Using MACE 0.3.16 with MACE-MPA-0, we determine the biaxial strain in the (0001) plane at which the minimum optical phonon frequency of CdSnO3 (R32) comes to 70.15 cm⁻¹, allowing a tolerance of 0.50 cm⁻¹. Runs are limited to -3, -1.5, 0, +1.5 and +3 %, and no intermediate settings are available.

A first calculation is made at 0 % and gives 75.11 cm⁻¹. The value exceeds the target. Since one run alone does not indicate the direction, we try +1.5 % next and obtain 71.60 cm⁻¹. The direction was correct, but the step was not large enough, so a run at +3 % follows. It yields 69.17 cm⁻¹. Between the neighbouring settings +1.5 % and +3 % the result passes the target of 70.15 cm⁻¹, but neither of them falls within the tolerance. Of the two, +3 % comes closest, with 69.17 cm⁻¹. Interpolating linearly, the target would be reached at about +2.4 %.